The aim here is to find the pressure that gives PbTiO3 (P4mm) a maximum zone-centre phonon frequency without LO shift of 589.11 cm⁻¹ within 5.00 cm⁻¹. All calculations were done with PBE in VASP. Only 0, 4, 8 and 16 GPa can be used as settings.

I started at 4 GPa, which gives 645.10 cm⁻¹. This is above the target, and a single run does not show which way to go, so I made a second run at 8 GPa. It gives 599.63 cm⁻¹. That moved the result toward the target without reaching it, so the next run was further along, at 16 GPa. It yields 588.26 cm⁻¹. That is close enough to the target of 589.11 cm⁻¹, and no further runs were needed.